Dependence of the maximum zone-centre phonon frequency without LO shift of ZnSe (rock salt) on the biaxial strain in the (001) plane and search for a target value

For ZnSe (rock salt), the biaxial strain in the (001) plane is sought at which a maximum zone-centre phonon frequency without LO shift of 119.6 cm⁻¹ is obtained, with a tolerance of 3.0 cm⁻¹. All runs were carried out with r2SCAN in the unnamed code. The set of settings for which runs are possible is limited to 0, +1, +2 and +3 %.

The initial run is performed at 0 % and gives 51.7 cm⁻¹.

With the first run placed at the extreme setting and its value too low, all remaining candidates lay on one side. Of these, +1 % was calculated next and yielded 81.3 cm⁻¹.

A linear estimate from the last two runs places the target at about +2.3 %. The calculation is therefore performed at +2 %, the closest available setting, and yields 103.0 cm⁻¹.

The straight line through the two latest values crosses the target at roughly +2.8 %. Accordingly, +3 % is chosen as the nearest available setting, and 121.3 cm⁻¹ is obtained.

This result meets the target within the tolerance. The search was accordingly concluded, four runs having been made in all.